Which of these 12 crystals that contain silicon has a minimum direct gap of 2.465 eV, give or take 0.200 eV? We work through them one by one with r2SCAN runs in GPAW 26.7.0.

Below is the mean nearest-neighbour distance per candidate, as found in earlier calculations.

```
candidate     structure  mean nearest-neighbour distance (Å)
Zr2HfSiC4          P3m1                                 2.06
ZrPtSi     half-Heusler                                 2.64
SiGe7              Cmm2                                 2.42
Si3GeSn2           Imm2                                 2.48
SiGe7              Amm2                                 2.43
TiSiC2           Pmc2_1                                 1.91
Hf2TiSiO8            Pm                                 1.92
SiGeN2O              Cc                                 1.70
SiO2             P3_121                                 1.62
SiO2                R32                                 1.62
Si7Pb             I-42m                                 2.39
SiGe9              Imm2                                 2.44
```

The choice is guided by earlier results for crystals that contain silicon, where a larger mean nearest-neighbour distance mostly came with a smaller minimum direct gap. Si7Pb goes first and gives 0.638 eV. Below target. Next is Zr2HfSiC4, with a smaller mean nearest-neighbour distance (2.06 Å). Result: 1.547 eV. Linear estimate: a mean nearest-neighbour distance of about 1.73 Å. The nearest remaining candidate is SiGeN2O at 1.70 Å, which gives 4.539 eV. A straight line through the last two results puts the target at a mean nearest-neighbour distance of about 1.95 Å. Of those left, Hf2TiSiO8 (1.92 Å) is closest, and it gives 2.391 eV. This one fits 2.465 eV within the tolerance, so the search ends here after four runs.